## Tuning the strain normal to the plane of Ni2SiGe (Pmn2_1) through the biaxial strain in the (001) plane

The aim of this part of the work was to locate the biaxial strain in the (001) plane for which the strain normal to the plane of Ni2SiGe (Pmn2_1) equals −1.3 % within a tolerance of 0.2 %. The calculations were carried out with PET-OMat-S in UPET. Since runs are possible only at -2, -1, +1 and +2 %, the answer is restricted to these values.

At −1 %, the initial run gives 1.2 %. It is known that a crystal that is stretched in a plane usually gets thinner across it. As the current result was too high, this pointed to +1 % as the next setting, and the run there gave −1.2 %. The result is thus within the tolerance, and the search concluded after two runs in total.